We wish to determine the isotropic strain for which TiAl3 (I4/mmm) has an energy above the undeformed crystal of 5.6 meV/atom, allowing a tolerance of 0.5 meV/atom. Each trial is a calculation with r2SCAN, carried out in the unnamed plane-wave code. Runs may be carried out at +0.98, +1.1, +3.5, +4.74 and +5.74 %, and at no other settings.

A first calculation at +0.98 % gives a value of 4.7 meV/atom.

As the value found so far is too low and the energy rises as the crystal is deformed further, the search continues with +1.1 %. The result at this setting is 5.9 meV/atom.

This lies within the tolerance of the target, and the search ends here after two runs.